Effect of biaxial strain in the (0001) plane on the mean nearest-neighbour distance of Li2ZrN2 (P-3m1)

The biaxial strain in the (0001) plane at which Li2ZrN2 (P-3m1) attains a mean nearest-neighbour distance of 2.136 Å, within 0.001 Å, is sought through calculations with r2SCAN in VASP. Values exist only at -1.6, -0.8, 0, +0.8 and +1.6 %, with no intermediate settings.

At 0 % the result is 2.118 Å. With the current value too low, the search moves to +1.6 %, because stretching a crystal usually moves its atoms apart. This setting gives 2.139 Å. The target lies between the results at 0 % and +1.6 %, so +0.8 % is tried next, giving 2.132 Å. Neither +0.8 % nor +1.6 %, adjacent among the available settings, gives a result within the tolerance of the target value, although the target of 2.136 Å lies between them. The best available is +1.6 %, at 2.139 Å. The straight line joining the two results meets the target at about +1.26 %.

The following table lists all runs in chronological order.

```
strain (%)  mean nearest-neighbour distance (Å)
0                                         2.118
1.6                                       2.139
0.8                                       2.132
```